Among 11 crystals of two elements, one with a volume per atom of 25.4 Å³, to within 0.8 Å³, is sought. Each candidate is calculated in turn with PBEsol+D4 in the unnamed plane-wave code.

The table lists the known mean atomic mass of every candidate.

| candidate | mean atomic mass (u) |
|---|---|
| PdTe2 (CdI2 type) | 121 |
| HfN (rock salt) | 96 |
| MnSe (rock salt) | 67 |
| In2Sb (P6_3/mmc) | 117 |
| Hf2Si (I4/mcm) | 128 |
| ZrN (rock salt) | 53 |
| HgTe (I-4m2) | 164 |
| BaS (rock salt) | 85 |
| BeTe (zinc blende) | 68 |
| HfB2 (P6/mmm) | 67 |
| AgI (zinc blende) | 117 |

For crystals of two elements, earlier results link the mean atomic mass to the volume per atom: where the mean atomic mass is higher, the volume per atom is mostly larger. The choice of candidates follows this.

HfB2 comes first and gives a volume per atom of 9.6 Å³. Since the value is below the target, Hf2Si is chosen for its higher mean atomic mass of 128 u. Its result is 18.0 Å³. With the value too low, the next candidate is HgTe, with a higher mean atomic mass (164 u). It yields 25.9 Å³. HgTe meets the target with 25.9 Å³, after three runs.